The question is which of 13 crystals of three elements has a longitudinal speed of sound of 7.60 km/s, within 0.20 km/s. The longitudinal speed of sound is calculated with PBEsol in GPAW 26.7.0, one candidate at a time. Below is the volume per atom of each candidate, taken from earlier calculations.

| candidate | volume per atom (Å³) |
|---|---|
| AlNiCu (P3m1) | 12.111 |
| Zn4TeSe3 (Amm2) | 23.645 |
| Pb4TeSe3 (Cmmm) | 29.505 |
| TaNbN2 (Pmm2) | 10.629 |
| SiSn3C4 (P-43m) | 14.302 |
| CdSnS2 (P4/mmm) | 21.449 |
| ZnSnO3 (R32) | 11.354 |
| MgTiO3 (cubic perovskite) | 11.042 |
| HgCdTe2 (P4/mmm) | 26.930 |
| LiGaSi (half-Heusler) | 16.973 |
| CaAuAs (half-Heusler) | 22.873 |
| InNiSn (half-Heusler) | 19.189 |
| Cd4Se3S (P-43m) | 27.114 |

The choice of candidates rests on earlier results for crystals of three elements: those with a larger volume per atom mostly have a lower longitudinal speed of sound.

1. I started with ZnSnO3. Its longitudinal speed of sound comes out as 6.07 km/s.
2. Too low. I moved to a smaller volume per atom with TaNbN2 (10.629 Å³), which gives 7.58 km/s.

This crystal is the one being sought, so the search ends after two runs.